At which strain along [001] under uniaxial stress does InPt2P (Pmn2_1) reach a transverse strain of -0.617 %, within 0.080 %? We answer this with PBEsol calculations in VASP. We can run at -2, -1, +1 and +2 % only.

At +1 %, the first result is -0.409 %. The value so far is too high. Since a crystal that is stretched in one direction usually shrinks across it, the next run uses +2 %, which gives -0.808 %. No setting reaches the target. +1 % and +2 % are neighbours, and -0.617 % lies between their results, yet neither falls within the tolerance. The closest is +2 %, with -0.808 %, and a straight line between the two results meets the target at about +1.5 %.